The aim is to find, among 11 crystals of space group P6/mmm, a crystal whose volume per atom is 18.4 Å³ to within 0.5 Å³. Candidates are calculated one after another using r2SCAN in the unnamed plane-wave code. The mean atomic mass of each candidate is already known and is listed below.

```
candidate  mean atomic mass (u)
NbB2                      38.18
WO3                       57.96
Ni6MoSi6                  47.43
VCo6Ge6                   64.64
LuB2                      65.53
LaIr3Ge2                 143.47
TaSi2                     79.04
TaB2                      67.52
RbAu5                    178.39
Cd2Bi                    144.60
VB2                       24.19
```

Earlier results for crystals of space group P6/mmm show that those with a higher mean atomic mass mostly also have a larger volume per atom. This relation guides the choice of the next candidate.

The search starts with VB2, and the result is 7.8 Å³. The last value being too low, LaIr3Ge2 follows, with a higher mean atomic mass of 143.47 u. It returns 17.7 Å³. Drawing a straight line through the last two points gives a mean atomic mass of approximately 151.90 u. Among the candidates not yet calculated, Cd2Bi (144.60 u) is nearest, and it gives 26.4 Å³. For the target of 18.4 Å³, the mean atomic mass should lie between 143.47 u and 144.60 u, according to the results obtained and the rule applied throughout the search. No untried candidate falls within that window, and the search therefore ends here without a result. The closest value, 17.7 Å³, was found for LaIr3Ge2.